Which of 10 crystals that contain lithium has a longitudinal speed of sound of 5.04 km/s within 0.05 km/s? To answer this, the longitudinal speed of sound was calculated candidate by candidate using PBEsol in the unnamed plane-wave code.

The table below lists the volume per atom of each candidate as known from earlier calculations.

```
candidate,volume per atom (Å³)
Li9SbAs2 (Immm),15.067
LiLuRhSb (F-43m),17.034
LiSbSe2 (I4_1/amd),22.390
LiTaO3 (cubic perovskite),12.123
Li9Sb2As (Immm),16.102
LiScRhSb (F-43m),16.078
Li2NbF6 (P-31m),10.796
LiInSe2 (I4_1/amd),21.463
LiYRhSb (F-43m),17.659
Li2HfF6 (P-31m),10.992
```

Earlier results for crystals that contain lithium show that those with a larger volume per atom mostly have a lower longitudinal speed of sound. This trend guided the choice of candidates.

The search starts with Li9Sb2As, which gives 4.76 km/s. The result is too low. The next candidate, Li9SbAs2, has a smaller volume per atom (15.067 Å³) and gives 5.07 km/s. This crystal meets the criterion, and the search stops here.